## Search among crystals of space group P6_3mc that contain fluorine for a target formation energy

This section describes how I searched 12 crystals of space group P6_3mc that contain fluorine for a formation energy of -1.855 eV/atom (within 0.050 eV/atom), computing the formation energy for each candidate in turn with PBE+U in VASP. For all candidates, the mean atomic mass is known beforehand. The values are listed below.

\begin{tabular}{lr}
\hline
candidate & mean atomic mass (u) \\
\hline
MnHg3OF6 & 71.5 \\
K2MnF6 & 27.5 \\
RbKCrF6 & 32.3 \\
FeHg3OF6 & 71.6 \\
Cs3VF8 & 50.1 \\
Mn3HgOF6 & 45.0 \\
KNaCrF6 & 25.3 \\
Ni4OF6 & 33.2 \\
Cr3AgF10 & 32.4 \\
KV3F10 & 27.3 \\
CsKCrF6 & 37.6 \\
Rb3VF8 & 38.3 \\
\hline
\end{tabular}

In earlier results for crystals of space group P6_3mc that contain fluorine, the ones whose mean atomic mass is higher mostly have a formation energy that is higher. This trend, which I apply only within crystals of space group P6_3mc that contain fluorine, guided the choice.

The formation energy of FeHg3OF6, the first candidate, is -1.683 eV/atom. The value is above the target. Moving to a lower mean atomic mass, I calculated MnHg3OF6, whose mean atomic mass is 71.5 u, and found -1.813 eV/atom. This crystal is therefore the one I was looking for.